**Choice of pressure for a target lattice parameter a of Li5BrCl4 (I4/mmm)**

Target: a lattice parameter a of 3.343 Å for Li5BrCl4 (I4/mmm), within 0.020 Å. The pressure is varied, and each run is calculated with r2SCAN+rVV10 in the unnamed plane-wave code. Results can be obtained for 0, 4, 8, 12 and 16 GPa, but not for intermediate or other settings.

The run at 0 GPa comes first and gives 3.654 Å. As the value is too high and pressure usually shortens the lattice parameters, the next run uses 8 GPa. The result is 3.462 Å.

Fitting a straight line to the last two runs puts the target near 13.0 GPa. At 12 GPa, the nearest available setting, the result is 3.400 Å. A straight line through the last two runs reaches the target at about 15.7 GPa. The nearest available setting, 16 GPa, gives 3.349 Å. The result is within tolerance, which ends the search after four runs.